Goal: an effective hole mass of 1.248 mₑ, within 0.040 mₑ, among 10 crystals of space group P3m1. One candidate per run, calculated with PBEsol in the unnamed code.

The band gap of every candidate is known from earlier calculations and is listed below.

| candidate | band gap (eV) |
|---|---|
| Mg2ZnCdS4 | 1.9 |
| MgZnS2 | 2.4 |
| ScAl2Ga3N6 | 2.6 |
| TiSi3O8 | 4.3 |
| Al2InAs2P | 1.4 |
| Sc4InBN6 | 1.0 |
| B3SbAsP | 0.4 |
| AlGa2BN4 | 2.9 |
| KLuCdH6 | 0.6 |
| Zn3Te2S | 0.4 |

For crystals of space group P3m1, the effective hole mass is mostly larger where the band gap is larger, according to earlier results. The next candidate is chosen on this basis.

Starting with Mg2ZnCdS4, the result is 0.571 mₑ. The result lies below the target, so the search moves to a larger band gap. TiSi3O8, at 4.3 eV, gives 1.495 mₑ. Too high. A candidate with a smaller band gap is next, AlGa2BN4 (2.9 eV), which gives 0.604 mₑ. The search ended without a match. Based on the results so far and the search rule, the wanted crystal should have a band gap between 2.9 eV and 4.3 eV, but no untried candidate falls in that range. The closest result was that of TiSi3O8, at 1.495 mₑ.